# Searching among crystals that contain lead for a crystal with a chosen longitudinal speed of sound

Target for this search: a longitudinal speed of sound of 4.62 km/s, within 0.10 km/s, among 15 crystals that contain lead. Candidates are calculated in turn with PBE in Quantum ESPRESSO.

Each candidate's volume per atom, taken from earlier calculations, appears in the following table.

\begin{tabular}{lr}
\hline
candidate & volume per atom (Å³) \\
\hline
PbSe (rock salt) & 29.97 \\
Ni3PbC (Pm-3m) & 12.36 \\
PbTiO3 (cubic perovskite) & 12.45 \\
PbS (rock salt) & 27.04 \\
PbZrO3 (cubic perovskite) & 14.66 \\
Y3PbC (Pm-3m) & 23.75 \\
Sc3PbC (Pm-3m) & 18.93 \\
CaPb3 (Cu3Au type) & 30.51 \\
PbCl2 (fluorite) & 29.33 \\
Li2PbAsN (P4/mmm) & 16.42 \\
PbSbAsO6 (P312) & 14.35 \\
Ba2ZrPbO6 (P4/mmm) & 15.69 \\
Cs8BaPbBr12 (R-3) & 46.58 \\
ZrHfPb2O6 (P4/mmm) & 14.55 \\
Sr6SnPbO2 (Fm-3m) & 27.92 \\
\hline
\end{tabular}

Guiding the choice is a rule from earlier results for crystals that contain lead: as volume per atom rises, longitudinal speed of sound mostly falls.

1. A first calculation on Sc3PbC yields 5.68 km/s.
2. Too high. Next is PbS, whose volume per atom of 27.04 Å³ is larger, with a result of 3.57 km/s.
3. Joining the last two results by a straight line gives a volume per atom of about 23.00 Å³. Y3PbC, with 23.75 Å³, is nearest among those left and yields 4.81 km/s.

After three runs, the search has not found the wanted crystal. The results so far, together with the rule that guided the search, place its volume per atom between 23.75 Å³ and 27.04 Å³, yet none of the untried candidates falls in that range. The closest result came from Y3PbC, with 4.81 km/s.